We search 9 crystals of space group P1 for one with a band gap of 1.491 eV, allowing 0.100 eV either way. Each candidate is calculated on its own, with PBE in SIESTA. Here is the mean atomic mass of each candidate, which is already known:

| candidate | mean atomic mass (u) |
|---|---|
| Si2GeSn3O12 | 37.61 |
| Si2GeSn3S12 | 48.31 |
| AlIn5SbAs3P2 | 84.13 |
| AlGaIn2Se3S3 | 65.94 |
| AlGaIn2Sb2As2 | 89.96 |
| TaNbAl2N4O2 | 41.58 |
| Si2GeSn3Se12 | 79.59 |
| Ta5NbCN2 | 115.30 |
| Cs4GaB3Se12 | 79.07 |

For crystals of space group P1, a higher mean atomic mass mostly goes with a smaller band gap, as earlier results show. That helps us decide which candidate to try.

Our first candidate, Si2GeSn3Se12, gives 0.922 eV. We are below the target, which points to a lower mean atomic mass. The next candidate is Cs4GaB3Se12, with a mean atomic mass of 79.07 u, and it gives 1.514 eV. This crystal meets the target of 1.491 eV, so no more candidates need to be checked. In total the search took two runs.